The minimum direct gap of ScVO4 (I4_1/a) was calculated with the unnamed plane-wave code at the r2SCAN level for several values of the thickness of a film with (001) faces, until a value of 2.79 eV was reached within 0.01 eV. The search is limited to the values 5.3, 7.9, 10.6 and 13.2 Å, at which calculations can be performed.

The first calculation, performed at 7.9 Å, yielded 2.82 eV.

The first result is above the target, so a second point at 5.3 Å was calculated to find the direction of change. A value of 3.34 eV was obtained.

Since the previous change moved the result away from the target, the next run was made on the opposite side, at 13.2 Å, yielding 2.77 eV.

With the target between the values obtained at 7.9 Å and 13.2 Å, the setting 10.6 Å was tried next, giving 2.79 eV.

With this value, the target is reproduced within the tolerance, and the search was terminated.